Picking one of the crystals of space group I-42m by its band gap

Task: which of 14 crystals of space group I-42m has a band gap of 4.18 eV, within 0.20 eV? We calculate the band gap with HSE06 in VASP, one candidate at a time. The crystal structures were relaxed beforehand with another method, r2SCAN. Below is the mean atomic mass of each candidate. These values are already known.

```
candidate   mean atomic mass (u)
Li2GaInS4                  40.83
Cu2HgSnS4                  71.83
BeAl2SiAs4                 48.84
HfBeAg2S4                  66.44
ScGaCu2S4                  46.25
ZrTi3O8                    30.23
KLaRu2O6                   47.61
Mg2AlAuTe4                 97.87
GaInAu2S4                  88.34
CaRu2PbO6                  54.54
KLaZr2O6                   45.64
Zn2AlAgSe4                 72.69
KLaSn2O6                   51.14
TiCu2HgTe4                110.74
```

We use a trend from earlier results. In crystals of space group I-42m, a higher mean atomic mass usually comes with a smaller band gap.

Candidate 1 is ScGaCu2S4. We get a band gap of 2.26 eV.

This is too low. So we pick a crystal with a lower mean atomic mass: ZrTi3O8, with 30.23 u. It gives 4.04 eV.

This is the crystal we were looking for.